The aim is to find the biaxial strain in the (001) plane that brings the volume per atom of SnPbO2 (Cmc2_1) to 18.176 Å³ within 0.040 Å³, using vdW-DF-C09 calculations performed in SIESTA 5.4.2. The available runs are restricted to the settings 0, +1.5, +3 and +4.5 %.

The first run, at 0 %, gives 17.465 Å³.

It is known that stretching a crystal usually gives it more volume. With the present value too low, the appropriate next setting is +3 %, and it gives 17.998 Å³.

From the last two runs, a linear estimate puts the target at approximately +4.0 %. The next run is therefore at +4.5 %, the nearest setting available, and gives 18.203 Å³.

With this result the target of 18.176 Å³ is met within the tolerance, and the search ends.